Finding among crystals of four elements a crystal with a given maximum zone-centre phonon frequency without LO shift

The target is a maximum zone-centre phonon frequency without LO shift of 576 cm⁻¹, within 20 cm⁻¹, and the candidates are 10 crystals of four elements. Calculations with PBE in the unnamed plane-wave code are run for one candidate after another.

Before the search begins, the bulk modulus of each candidate is taken from earlier calculations and listed in the table that follows.

```
candidate,structure,bulk modulus (GPa)
ZnIn2GeO6,P-6m2,124
BaZrAg2Te4,Cmm2,18
KTlSnF6,P3m1,22
MgHgTeSe,R3m,38
Sc2InCuO4,P-6m2,121
YTiAl2O6,Imm2,183
BaSrIn2O5,Cc,93
KLaSn2O6,P4/mmm,142
PdPtSiGe,Pmc2_1,142
YAlGa4N6,Cm,160
```

The choice of candidates is guided by earlier results for crystals of four elements: there, a higher bulk modulus mostly comes with a higher maximum zone-centre phonon frequency without LO shift.

Starting with ZnIn2GeO6, the calculated maximum zone-centre phonon frequency without LO shift is 708 cm⁻¹. The last result exceeds the target, so BaSrIn2O5 is calculated next, with a lower bulk modulus of 93 GPa. It gives 617 cm⁻¹. Since the value is too high, a candidate with a lower bulk modulus is chosen next. This is MgHgTeSe, whose bulk modulus is 38 GPa, and its result is 231 cm⁻¹. The search over three runs did not find the crystal it was looking for. Based on the guiding rule and the values obtained, its bulk modulus should lie between 38 GPa and 93 GPa. No untried candidate falls in this window. The value closest to the aim was 617 cm⁻¹, for BaSrIn2O5.